Screening crystals that contain aluminium for a given formation energy

This brief looks among 9 crystals that contain aluminium for one with a formation energy of −2.191 eV/atom, with a tolerance of 0.080 eV/atom. Runs use optB88-vdW in SIESTA 5.4.2, one candidate at a time. Earlier calculations give the mean nearest-neighbour distance of each candidate:

| candidate | structure | mean nearest-neighbour distance (Å) |
|---|---|---|
| TaNb2Al2W3 | C2 | 2.62 |
| VAl2SbO8 | P3m1 | 1.75 |
| NaAlGe | P4/nmm | 2.80 |
| Al4AsN3 | Cm | 1.99 |
| LiAlO2 | R3m | 1.90 |
| Al2GeSe | I-42d | 2.50 |
| AlCu2Pt | R3m | 2.53 |
| NaLiAl2Se4 | C222_1 | 2.48 |
| Al4AsP3 | Amm2 | 2.41 |

I rely on a trend from earlier results for crystals that contain aluminium: those whose mean nearest-neighbour distance is larger mostly have a formation energy that is higher. The first candidate is NaLiAl2Se4, and its formation energy comes out as −1.161 eV/atom. That is too high, so I turn to a crystal with a smaller mean nearest-neighbour distance: Al4AsN3, at 1.99 Å. It gives −1.127 eV/atom. Against the rule of thumb, Al4AsN3 moved the value away from the target. The mean nearest-neighbour distance does not decide everything. With the result too high, VAl2SbO8 is taken next, as its mean nearest-neighbour distance of 1.75 Å is smaller. It gives −2.227 eV/atom. That puts it within the tolerance of the target, so this is the crystal sought, found after three runs.